The question here is which strain along [010] under uniaxial stress brings the volume per atom of AlInCu2O4 (C2/m) to 11.639 Å³ within 0.010 Å³, and we address it with PET-MAD-S 1.6 in UPET. Because the runs could be performed only at -1.6, -0.8, 0, +0.8 and +1.6 %, the search for the wanted value is restricted to these settings.

The first run, at +1.6 %, gives 11.856 Å³. The value so far was too high. Because stretching a crystal usually gives it more volume, the next run used +0.8 %, which gave 11.801 Å³. A straight line through the last two runs reaches the target at about -1.56 %. The nearest available setting is -1.6 %, which gives 11.635 Å³. The result falls within the tolerance, which ends the search after three runs.